Among 10 crystals of space group P4/mmm, one with a density of states near the Fermi level of 0.932 states/eV per atom, within 0.020 states/eV per atom, is wanted. Calculations with BLYP in VASP treat one candidate at a time. The structures used here come from an earlier relaxation with PBEsol. The following table gives the known mean atomic mass of each candidate.

```
candidate  mean atomic mass (u)
Al2RhRu                    64.5
Fe4CoPt5                  125.8
ZrMoSiGe                   72.0
Ti2AlCo                    45.4
Ti2AlRh                    56.4
NbZn2Fe                    69.9
Ti2AlCu                    46.6
Ti2AlRu                    55.9
ZnCoPb2S4                  83.4
FeNi                       57.3
```

Among crystals of space group P4/mmm, a higher mean atomic mass has in earlier results mostly gone together with a lower density of states near the Fermi level. The search draws on this tendency. The first candidate is NbZn2Fe. Its density of states near the Fermi level comes out as 0.558 states/eV per atom. The result falls short of the target. We therefore turn to Ti2AlCo, whose mean atomic mass of 45.4 u is lower. Its value is 1.269 states/eV per atom. Through the two latest results we draw a straight line, which meets the target near a mean atomic mass of 57.0 u. We take FeNi, with 57.3 u, and obtain 0.642 states/eV per atom. By a linear estimate from the last two results, the target corresponds to a mean atomic mass near 51.8 u. The closest remaining candidate is Ti2AlRu (55.9 u), which yields 0.921 states/eV per atom. The result falls within the tolerance around the target. This crystal is therefore the one looked for, found after four runs.